# Locating a crystal with a set band gap among crystals that contain aluminium

Of 16 crystals that contain aluminium, which reaches a band gap of 2.021 eV, within 0.090 eV? Calculations with WC in Elk answer this, one candidate at a time. The structures used here were relaxed with PBEsol in advance.

The mean atomic mass of each candidate is already known:

```
candidate  structure  mean atomic mass (u)
Al3InN4        Pm-3m                    31
AlGa3P4        P-43m                    45
TiAlRu2      Heusler                    69
AlBN2          P-4m2                    16
TiTaAl2         Pmmm                    71
Al4Sb3As       P-43m                    69
AlIn3N4        Pm-3m                    53
Al4SbAsP2       Pmm2                    46
Al2InSb3        P3m1                    89
TiAlNiRu        P4mm                    59
Al2GaAs3        P3m1                    58
NbAlO4         P-4m2                    31
AlGaAsP          R3m                    51
AlAu2Sn        P-6m2                   135
Al3AsP2         P3m1                    36
MnAl2       fluorite                    36
```

Within crystals that contain aluminium, earlier results show mean atomic mass and band gap mostly moving in opposite directions, a higher mean atomic mass with a smaller band gap. This guides the search. For Al2InSb3, the first candidate, the band gap is 0.622 eV. The value lies below the target, so Al4SbAsP2 is chosen for its lower mean atomic mass, 46 u. It yields 0.441 eV. The rule of thumb fails for Al4SbAsP2, whose result lies further from the target. The mean atomic mass is not the only factor. Since the result is too low, the next candidate has a lower mean atomic mass. AlBN2, with 16 u, gives 2.971 eV. The value lies above the target, so AlGa3P4 is chosen for its higher mean atomic mass, 45 u. It yields 1.474 eV. The value falls short of the target, so the next candidate has a lower mean atomic mass. Al3InN4, at 31 u, gives 1.983 eV. That is close enough to the target, and this crystal is the one looked for.